**Choice of the strain along [110] under uniaxial stress for a wanted density in Na4IrO4 (I4/m)**

The task is set for Na4IrO4 (I4/m). At which strain along [110] under uniaxial stress does its density come to 4.604 g/cm³, within 0.007 g/cm³? Calculations with SevenNet-0 in SevenNet are used to answer this. Calculations can be carried out at -3.6, -2.4, -1.2 and 0 %, and at no other settings.

The starting point is 0 %. There, 4.512 g/cm³ is found. The present value is too low. The side to search is set by a known relation: stretching a crystal usually lowers its density. Accordingly −1.2 % is used. It yields 4.556 g/cm³. A straight line through the last two runs reaches the target at about −2.5 %. The nearest available setting is −2.4 %. It gives 4.601 g/cm³. This meets the target: 4.601 g/cm³ at −2.4 %. The total is three runs.

The table below lists each run from the text above. The order is that in which the runs were made.

| strain (%) | density (g/cm³) |
|---|---|
| 0 | 4.512 |
| −1.2 | 4.556 |
| −2.4 | 4.601 |